# Which pressure brings Zn4TeS3 (Cm) to the wanted lattice parameter a?

This report tracks a search: we vary the pressure for Zn4TeS3 (Cm) until its lattice parameter a reaches 14.6337 Å within 0.0300 Å, calculating with Stillinger-Weber in LAMMPS. At present the workflow accepts just the settings 0, 2, 4, 6 and 8 GPa.

We begin with a run at 2 GPa, which gives 14.4567 Å.

The last run leaves the value too low. It is known that pressure usually shortens the lattice parameters. Accordingly, the next run takes 0 GPa, giving 14.6234 Å. We meet the target of 14.6337 Å at 0 GPa, with 14.6234 Å. This takes two runs altogether.